The search covers 9 crystals of four elements and looks for a minimum direct gap of 1.56 eV within 0.07 eV. Each candidate is calculated in turn with LDA in GPAW 26.7.0. The structures were relaxed beforehand with r2SCAN. Candidates and their known mean atomic mass:

```
candidate   structure  mean atomic mass (u)
ZrBN2Cl         I-4m2                    33
Mg2Zn5CdO8         Cm                    38
InAu2BiO4       P-3m1                    98
NaTi2BiO6        P4mm                    42
LuYAl2O6       P2_1/c                    41
ZrSi2GeO8          Cm                    29
MgZn2Se2S        Imm2                    58
Sr3HfSn2O9     P4/mmm                    55
Li2MgGeSe4      I-42m                    53
```

For crystals of four elements, the minimum direct gap is mostly smaller where the mean atomic mass is higher, according to earlier results. The next candidate is chosen on this basis.

The first candidate is LuYAl2O6, with a minimum direct gap of 2.82 eV. To lower the result, MgZn2Se2S is tried, with a higher mean atomic mass of 58 u. It gives 1.55 eV. The crystal therefore meets the target 1.56 eV, which completes the search.